**Solution sheet: band gap of crystals of space group R3**

We look for a crystal with a band gap of 1.373 eV, allowing 0.200 eV. There are 13 candidates, all crystals of space group R3. The calculations use WC in Quantum ESPRESSO, one candidate at a time. All structures had been relaxed with PBEsol first. That is a different method from the one used here. Each candidate's mean atomic mass is known in advance. It is given below.

```
candidate,mean atomic mass (u)
MnAlBi2O6,59.59
Li2NbAsO6,27.77
ScAl2InSe6,68.76
LaFe2RuO6,44.77
Ti2MnSnO6,36.54
ScFeBiSbO6,52.75
Y2ScInO6,43.36
Y3AlO6,38.97
Na5Li3HfO6,27.35
Al3InO6,29.18
ScAl2InS6,40.61
V2RuBiO6,50.79
ScAl2InO6,30.97
```

Earlier results for crystals of space group R3 help here. In these, the band gap is mostly smaller when the mean atomic mass is higher.

The calculation for LaFe2RuO6 comes first. It gives a band gap of 0.000 eV. Below the target. The next candidate, Ti2MnSnO6, has a lower mean atomic mass of 36.54 u. It gives 1.236 eV. This crystal fits. The search stops here.